### Zr3HfO8 (I-42m): adjusting biaxial strain in the (001) plane to reach a set volume per atom

This search aimed to find the biaxial strain in the (001) plane that brings the volume per atom of Zr3HfO8 (I-42m) to 10.86 Å³, within 0.03 Å³. All runs used PBE in ABINIT. The possible settings were -3.6, -2.4, -1.2 and 0 %, and runs were restricted to these.

The first run, at −1.2 %, gave 11.26 Å³.

Because stretching a crystal usually gives it more volume and the last result was too high, the next setting followed directly: −3.6 %. Its run gave 10.87 Å³.

This was within the tolerance, so the search ended after two runs.